Which share of Sn replaced by Hf gives Sn2SeS3 (single layer) the lattice parameter a we want?

At which share of Sn replaced by Hf does the lattice parameter a of Sn2SeS3 (single layer) reach 7.4686 Å, to within 0.0020 Å? Calculations with PET-OMat-S in UPET can answer that. The search is confined to 0, 25, 50, 75 and 100 %, as these are the only settings at which runs can be made.

Starting at 100 %, the calculation gives 7.3465 Å.

A shortfall at the very edge of the range tells us where not to look. The search therefore continues on the one remaining side with 50 %, which returns 7.4219 Å.

The last two points, joined by a straight line, suggest about 19 %. Taking the nearest setting, 25 %, the result is 7.4699 Å.

Close enough: the search is complete.